Identification of a crystal of prescribed ionisation energy among single layers

Calculations with PBE+SOC in GPAW were performed for one candidate at a time, in order to identify among 16 single layers one whose ionisation energy is 6.42 eV, within 0.08 eV. Before the present calculations, all structures had been relaxed using PBEsol. The candidates are listed below together with their band gap, as determined in earlier calculations.

| candidate | band gap (eV) |
|---|---|
| ZrSe2 | 0.2 |
| Hf2Se3S | 0.4 |
| MoTe2 | 1.0 |
| CaHCl | 3.9 |
| ZnCdF4 | 4.0 |
| CaHBr | 4.2 |
| Zr2HfSe6 | 0.2 |
| MgO | 3.0 |
| Hf2TeSe3 | 0.0 |
| MoSe2 | 1.4 |
| HfSeS | 0.4 |
| MoS2 | 1.7 |
| SnO | 3.1 |
| Hf2SeS3 | 0.7 |
| VReS4 | 1.2 |
| Zr2SeS3 | 0.7 |

In the search, use was made of the tendency, seen in earlier results for single layers, of a larger band gap to go mostly with a higher ionisation energy.

For Hf2TeSe3, the first candidate, the calculation gave 4.86 eV.

A crystal with a larger band gap was needed after this low value, and MgO, at 3.0 eV, was calculated, giving 4.93 eV.

As the value fell short of the target, CaHBr, whose band gap is larger at 4.2 eV, was calculated next and gave 6.77 eV.

The two most recent results, joined by a straight line, point to a band gap of roughly 4.0 eV. ZnCdF4, with 4.0 eV, is the nearest remaining candidate, and its calculation gave 8.65 eV.

Against the rule of thumb, ZnCdF4 led away from the target. The band gap is thus not the sole factor, and further candidates were considered. As the value exceeded the target, SnO, whose band gap is smaller at 3.1 eV, was calculated next and gave 5.47 eV.

According to a linear estimate, a band gap of about 3.4 eV is required. The nearest candidate left is CaHCl, at 3.9 eV, which gave 6.39 eV.

With this, the sought crystal was found after six runs in total.